### Step by step: matching a target longitudinal speed of sound among crystals of two elements

We have 12 crystals of two elements, and we want to find one with a longitudinal speed of sound of 3.060 km/s, within 0.100 km/s. The longitudinal speed of sound is calculated with MS2 in GPAW, one candidate at a time.

Earlier calculations give us the mean nearest-neighbour distance of every candidate. These values are collected in the following table.

\begin{tabular}{lrr}
\hline
candidate & structure & mean nearest-neighbour distance (Å) \\
\hline
GaSb & zinc blende & 2.65 \\
NbC & rock salt & 2.23 \\
PbSe & rock salt & 3.06 \\
InAs & zinc blende & 2.64 \\
LaS & rock salt & 2.93 \\
AgCl & rock salt & 2.77 \\
TaC & rock salt & 2.22 \\
InP & zinc blende & 2.55 \\
NbMo & CsCl type & 2.78 \\
GeS & rock salt & 2.69 \\
PbTe & rock salt & 3.22 \\
GaAs & zinc blende & 2.46 \\
\hline
\end{tabular}

Among crystals of two elements, a larger mean nearest-neighbour distance mostly goes together with a lower longitudinal speed of sound, as earlier results show. This gives us a useful hint for choosing the next candidate.

1. We start with InP, whose longitudinal speed of sound comes out as 4.919 km/s.
2. Since the value exceeds the target, the next candidate should have a larger mean nearest-neighbour distance. The calculation for NbMo, whose mean nearest-neighbour distance is 2.78 Å, gives 5.995 km/s.
3. The result for NbMo does not follow the rule of thumb and moves away from the target. So we should not rely on the mean nearest-neighbour distance alone. The search continues. Since the value exceeds the target, the next candidate should have a larger mean nearest-neighbour distance. The calculation for PbTe, whose mean nearest-neighbour distance is 3.22 Å, gives 3.102 km/s.

Because this result is within the tolerance, this crystal is the one we were looking for.